### Searching among crystals of space group F-43m for a given density

The target is a density of 6.93 g/cm³, within 0.20 g/cm³, among 11 crystals of space group F-43m. Each candidate is calculated separately with PBEsol in GPAW.

The candidates and their known mean atomic mass are as follows:

```
candidate  mean atomic mass (u)
LuYCuOs                     129
Co5CuS8                      44
NiAg2Sn                      98
ZrNi4Ag                      72
SrMgAgN                      58
KNaNbBiO6                    46
CdHgS2                       94
CoNi2Ru                      69
CaHfMoO6                     46
CaSO4                        23
AlCoNiRu                     61
```

Among crystals of space group F-43m, a higher mean atomic mass mostly goes with a higher density, according to earlier results. The search uses this. The first candidate is CaSO4, with a density of 1.49 g/cm³. Too low. Moving to a higher mean atomic mass, the next candidate is ZrNi4Ag (72 u), which yields 9.39 g/cm³. Through the last two results, a straight line meets the target near a mean atomic mass of 57 u. SrMgAgN, with 58 u, is closest of those left and gives 5.22 g/cm³. A linear estimate from the last two results points to a mean atomic mass of about 64 u. The nearest remaining candidate is AlCoNiRu, at 61 u, which gives 8.56 g/cm³. The results so far and the rule that guided the search place the wanted mean atomic mass between 58 u and 61 u, but no untried candidate falls in that range. The closest result, after four runs, was that of AlCoNiRu, at 8.56 g/cm³.